For Na2TiNiO4 (P2/m), the biaxial strain in the (100) plane is sought at which the volume per atom equals 10.939 Å³, within 0.020 Å³. Calculations with PBE, carried out in GPAW, provide the answer. Only the settings -0.75, 0, +0.75 and +1.5 % are accessible to calculation.

Starting at 0 %, one obtains 10.725 Å³. The next run uses +1.5 % and gives 10.927 Å³. This setting was chosen because the value so far was too low, and stretching a crystal usually gives it more volume. This value lies within the tolerance, so no further runs are needed.